Finding the biaxial strain in the (010) plane that gives Al4SbAs3 (Cm) a target mean nearest-neighbour distance

For Al4SbAs3 (Cm), the mean nearest-neighbour distance should come to 2.529 Å, within 0.002 Å. Calculations with PBEsol in Quantum ESPRESSO 7.5 determine the biaxial strain in the (010) plane needed. Calculations are available only at the following settings: 0, +1.5, +3 and +4.5 %.

The search begins at 0 %, with a result of 2.479 Å. The value so far is too low. Since stretching a crystal usually moves its atoms apart, the next run moves to +3 %, which gives 2.516 Å. A straight line through the last two runs reaches the target at about +4.1 %. The nearest available setting is +4.5 %, which gives 2.528 Å. With this value inside the tolerance, no further runs are needed.

The runs described above are gathered here, with the earliest first.

```
strain (%)  mean nearest-neighbour distance (Å)
0                                         2.479
3                                         2.516
4.5                                       2.528
```